Finding the biaxial strain in the (0001) plane that gives La2Te2S (R-3m) a chosen volume per atom

The question is at which biaxial strain in the (0001) plane the volume per atom of La2Te2S (R-3m) reaches 34.212 Å³, within 0.100 Å³. Calculations with rev-vdW-DF2 in VASP answer it. Each run must use one of the settings -3, -1.5, 0, +1.5 and +3 %.

Run one is at +1.5 %. It gives 35.298 Å³. The value so far is too high. It is known that stretching a crystal usually gives it more volume. The next setting is chosen on the side this points to. That setting is 0 %. It gives 34.750 Å³. By a linear estimate, the target lies near -1.5 %. The next run uses -1.5 %, which is nearest. It gives 34.165 Å³. The result matches the target of 34.212 Å³ within the tolerance. The search stops after three runs.